### Setting biaxial strain in the (0001) plane so that AlInSbP (R3m) has the wanted band gap

Question: at which biaxial strain in the (0001) plane does the band gap of AlInSbP (R3m) reach 0.62 eV, within 0.01 eV? Answered with r2SCAN calculations in VASP 6.6.1. Calculations can be done at -2, -1, 0, +1 and +2 % only.

Initial setting 0 % gives 0.51 eV. Below target. To find the direction, a second run at +2 %: 0.37 eV. On a straight line through the last two runs, the target falls at about −1.6 %. The run at −2 %, closest to that, gives 0.62 eV. This meets the target within the tolerance, and no further runs are needed.